Here the goal is a volume per atom of 11.45 Å³ for AlF3 (ReO3 type), within 0.04 Å³, and the setting to vary is biaxial strain in the (001) plane. All runs use PET-MAD-S 1.6 in UPET. The available runs are at -2, -1, 0, +1 and +2 %, and computing at any other setting was not possible.

First try: +2 %, which gives 12.07 Å³. Given that stretching a crystal usually gives it more volume and that the result is too high, +1 % is next. That run returned 11.86 Å³.

Linearly, the last two runs point to about -1.0 %. I used -1 %, the nearest setting, and got 11.45 Å³. That meets the target: -1 % gives 11.45 Å³, after three runs.